## Which biaxial strain in the (100) plane gives CuAuSn8 (C222) the wanted mean nearest-neighbour distance

To find the biaxial strain in the (100) plane at which the mean nearest-neighbour distance of CuAuSn8 (C222) is 2.7931 Å, within 0.0010 Å, I ran a series of calculations with PBE in VASP 6.6.1. Bear in mind that the calculations can be set up at -3.6, -2.4, -1.2 and 0 % and at no other settings.

The first setting was -1.2 %, with a result of 2.8121 Å. The value so far was too high, and since stretching a crystal usually moves its atoms apart, the next setting had to lie on the side that corrects this. I chose -2.4 %, which gave 2.8017 Å. On a straight line through the previous two points the target falls at about -3.4 %. Taking the nearest setting, -3.6 %, gave 2.7931 Å. Since this lies within the tolerance, the search was complete after three runs.